Which of 11 crystals that contain lead has a volume per atom of 24.765 Å³, to within 0.800 Å³? Each candidate is calculated in turn with MACE-MPA-0 in MACE 0.3.16.

For each candidate, the mean atomic mass is known in advance:

```
candidate          structure  mean atomic mass (u)
Pb4TeS3                Pm-3m                131.57
SrCuPbO3                Imm2                 67.73
SrCa2PbO              P4/mmm                 78.20
BaPbO3                  Imma                 78.51
HfSnPb2O6              Fm-3m                 80.76
HgPbTeS                  R3m                141.86
RuPb2BiO6              Fm-3m                 82.04
SnPb3Te4                Cmmm                156.34
LaSnPb2               P4/mmm                168.00
BaPbO3      cubic perovskite                 78.51
Zn2Hg2PbS5              Imm2                 89.94
```

The choice is guided by earlier results for crystals that contain lead: in these, the volume per atom is mostly larger where the mean atomic mass is higher.

The search starts with HfSnPb2O6, which gives 14.157 Å³.

Since this lies below the target, the next candidate is HgPbTeS, with a higher mean atomic mass of 141.86 u. It gives 36.116 Å³.

Too high, so Zn2Hg2PbS5 is chosen next for its lower mean atomic mass of 89.94 u. Its result is 25.074 Å³.

With this result the crystal sought has been found, and the search ends.